For Cu2SiS3 (Cmc2_1), we search for the strain along [100] under uniaxial stress that yields a volume per atom of 16.85 Å³ within 0.01 Å³, running SG4 calculations in VASP 6.6.1. Runs are available at -2, -1, 0, +1 and +2 % and at no other settings.

At +1 %, the first calculation yields 17.06 Å³.

The current result is too high, and stretching a crystal usually gives it more volume. The next run therefore uses −1 % and yields 16.92 Å³.

The linear estimate from the last two runs points to about −2.0 %. We run the nearest available setting, −2 %, and obtain 16.85 Å³.

This meets the target of 16.85 Å³ within the tolerance, so no further runs are needed.